Target: a lattice parameter b of 7.210 Å for WMo (Ama2), within 0.009 Å. Setting varied: share of Mo replaced by Ta. Method: r2SCAN in VASP. The data set covers 0, 25, 50, 75 and 100 % and no other settings.

Run 1 is at 75 %. The result is 7.267 Å.

This is above the target, and the direction is not yet known. The next run is at 100 % and gives 7.305 Å.

The last step led away from the target. We turn back and run at 50 %. This gives 7.212 Å.

This matches the target of 7.210 Å within the tolerance. The search stops after three runs.